My question here is simple: what biaxial strain in the (10-10) plane brings the volume per atom of MoSiC2 (P6_3mc) to 11.639 Å³, give or take 0.020 Å³? To find out, I ran PBEsol calculations in VASP. I could only run the calculations at -1, 0, +1 and +2 %, so the answer has to come from those settings.

The first calculation, at 0 %, comes out at 11.496 Å³. So far the value was too low. It is well established that stretching a crystal usually gives it more volume, so the next setting to try was +1 %, and it gave 11.646 Å³. This falls within the tolerance, and I stopped there.